## The biaxial strain in the (010) plane that gives CoNiSiGe (P2_1) a chosen strain normal to the plane

Runs with PBEsol in GPAW search for the biaxial strain in the (010) plane that brings the strain normal to the plane of CoNiSiGe (P2_1) to -1.5 %, within 0.3 %. At -3, -1.5, +1.5 and +3 % a run is possible, and at no other setting.

A first calculation at -1.5 % returns 1.6 %. Because a crystal that is stretched in a plane usually gets thinner across it, a value that is too high calls for a move toward +3 %. There the result is -2.6 %.

A straight line through the last two runs reaches the target near +1.8 %. The nearest available setting is +1.5 %, which gives -1.4 %. This lies within the tolerance. Done in three runs.